Calculations with GFN1-xTB in tblite 0.8.0 were performed for one candidate at a time, in order to identify among 12 crystals of space group Cm one whose volume per atom is 22.364 Å³, within 0.500 Å³.

The following table gives the known mean atomic mass of every candidate.

```
candidate     mean atomic mass (u)
Al6SbAsP4                    40.21
Si3Ge2Sn                     58.04
Al3InAsP3                    45.45
Al2In3P5                     55.33
Si7Ge8Sn                     56.02
Si4GeSnC6                    31.31
Ga3InAs4                     77.96
AlGa3In2AsP5                 57.97
Si3Ge7                       59.27
Al2Ga3InAs5P                 65.29
AlB5PN5                      15.17
B3AsN2                       22.56
```

For crystals of space group Cm, earlier results indicate that the volume per atom is mostly larger where the mean atomic mass is higher. This was taken into account when the candidates were chosen. For Si3Ge2Sn, the first candidate, the calculation gave 24.108 Å³. This result is too high, so a candidate with a lower mean atomic mass was taken next: Al2In3P5, with a mean atomic mass of 55.33 u. It gave 24.458 Å³. The calculation for Al2In3P5 contradicted the rule of thumb by moving away from the target. Other factors besides the mean atomic mass are therefore involved, and the search was continued. A crystal with a lower mean atomic mass was needed after this high value, and Al6SbAsP4, at 40.21 u, was calculated, giving 21.808 Å³. The two most recent results, joined by a straight line, point to a mean atomic mass of roughly 43.38 u. Al3InAsP3, with 45.45 u, is the nearest remaining candidate, and its calculation gave 22.517 Å³. This crystal was therefore identified as the one sought, after four runs.